Goal: among 15 crystals that contain titanium, find one with a maximum zone-centre phonon frequency without LO shift of 581.74 cm⁻¹, within 20.00 cm⁻¹. Maximum zone-centre phonon frequency without LO shift is calculated one candidate at a time with SevenNet-0 in SevenNet 0.13.0.

Earlier calculations supply mean nearest-neighbour distance for all candidates, listed below.

```
candidate   structure  mean nearest-neighbour distance (Å)
KLaTi2O6         Pmm2                                 2.07
BaSrTiSnO6       Pmmm                                 2.17
Gd3TiC          Pm-3m                                 2.71
TiNbN2          P-6m2                                 2.18
HfTiTaN3         Imm2                                 2.19
HfTiCO         P4/mmm                                 2.21
TiAl8CoCu2       P422                                 2.51
TiNb3O8          Cmmm                                 2.02
Ti3Mo2           R-3m                                 2.71
TiTaCo2          Pmm2                                 2.52
SrHfTi2O6        Imm2                                 2.04
HfTi3S8         P-4m2                                 2.50
TiSnPb2O6        I4/m                                 2.13
TiSiO4        P-42_1m                                 1.82
TiRu        CsCl type                                 2.67
```

Earlier results for crystals that contain titanium show that a larger mean nearest-neighbour distance mostly comes with a lower maximum zone-centre phonon frequency without LO shift. This guides the choice of candidate. TiSnPb2O6 is run first and gives 733.39 cm⁻¹. Result too high. Next candidate HfTiCO, mean nearest-neighbour distance 2.21 Å, larger than before. Result 490.21 cm⁻¹. Line through the last two results: mean nearest-neighbour distance ≈ 2.18 Å. Nearest candidate left is TiNbN2 at 2.18 Å. It gives 597.92 cm⁻¹. Search closed. TiNbN2 reaches 597.92 cm⁻¹ against a target of 581.74 cm⁻¹.